Goal: among 10 films that contain phosphorus, one with an ionisation energy of 5.510 eV, within 0.040 eV. I run PBE in VASP on the candidates one after the other.

From earlier calculations I already have the band gap of each candidate:

| candidate | crystal structure | film | band gap (eV) |
|---|---|---|---|
| Al3Ga2As2P3(100) | Imm2 | 4.0 Å | 2.04 |
| Al3GaAs3P(010) | Cm | 6.0 Å | 0.38 |
| Ga4InAs2P3(11-20) | R3m | 4.0 Å | 1.77 |
| Al2GaP3(100) | I-4m2 | 3.9 Å | 2.22 |
| AlInSbP(11-20) | P3m1 | 6.5 Å | 0.81 |
| Mg2PCl(11-20) | P3m1 | 11.9 Å | 1.54 |
| Ga4As3P(010) | Cm | 8.0 Å | 1.12 |
| Hf2P2S(10-11) | P-3m1 | 6.2 Å | 0.46 |
| AlIn4As2P3(11-20) | R3m | 4.2 Å | 1.81 |
| GaPO4(100) | I-4 | 10.0 Å | 3.12 |

Among films that contain phosphorus, a larger band gap has mostly gone with a higher ionisation energy in earlier results, so I let that guide the choice.

1. The first candidate is Hf2P2S(10-11), and its ionisation energy comes out as 3.784 eV.
2. Below target. Next candidate: AlIn4As2P3(11-20), band gap 1.81 eV, which is larger. It gives 5.391 eV.
3. Linear estimate: band gap about 1.91 eV. Nearest remaining: Al3Ga2As2P3(100), 2.04 eV. Result: 5.692 eV.

I am closing this search without a match. Going by the results so far and the rule I used to pick candidates, the crystal I want should have a band gap between 1.81 eV and 2.04 eV, but none of the untried candidates falls in that range. The closest I got, after three runs, was 5.391 eV, for AlIn4As2P3(11-20).